For Ni3PdSi2Ge2 (Pm), we look for the biaxial strain in the (001) plane that brings the volume per atom to 13.07 Å³, within 0.01 Å³. The runs are done with PBEsol in GPAW. Runs can only be done at -1.5, -1, -0.5 and 0 %. Nothing in between is available.

Starting at 0 %, the calculation returns 13.20 Å³. So far the result is too high. It is known that stretching a crystal usually gives it more volume. This points to -1 % as the next setting, and it gives 13.07 Å³. That is close enough to the target of 13.07 Å³, so the search stops here after two runs.